This page tracks a search among 12 films with (100) faces. The goal is an ionisation energy of 5.03 eV, give or take 0.20 eV. Candidates are calculated one by one with PBE in GPAW. The crystal structures were relaxed beforehand with PBEsol.

The band gap of every candidate is already known from earlier calculations. Here they are.

| candidate | crystal structure | film | band gap (eV) |
|---|---|---|---|
| Al4GaAs5(100) | I-4 | 9.0 Å | 0.56 |
| Al2Ga2AsP2Cl3(100) | – | 10 Å, As at the surface | 1.34 |
| Zr2Hf3O10(100) | – | 9 Å, Zr at the surface | 2.96 |
| Rb2S3(100) | Cmc2_1 | 14.7 Å | 1.40 |
| ZrSiO4(100) | I-4m2 | 5.6 Å | 3.23 |
| AlPO4(100) | I-4 | 5.1 Å | 5.58 |
| AlGa2In3P6(100) | C2 | 12.0 Å | 1.30 |
| ZrHfO4(100) | P2_1 | 15.1 Å | 3.39 |
| Al2Ga3Sb5(100) | Imm2 | 8.7 Å | 0.67 |
| ZrSe2(100) | Pca2_1 | 10.0 Å | 0.82 |
| YAgTe2(100) | P-42_1m | 13.8 Å | 0.89 |
| SiGeO4(100) | P-42_1m | 4.3 Å | 3.19 |

Earlier results for films with (100) faces show a trend. Those with a larger band gap mostly have a higher ionisation energy. We use this to guide the choice. We start with AlPO4(100). The result is 8.23 eV. Above target. The next choice is Zr2Hf3O10(100), with a smaller band gap of 2.96 eV. Its result is 4.96 eV. This crystal matches the target within the tolerance. The search is done.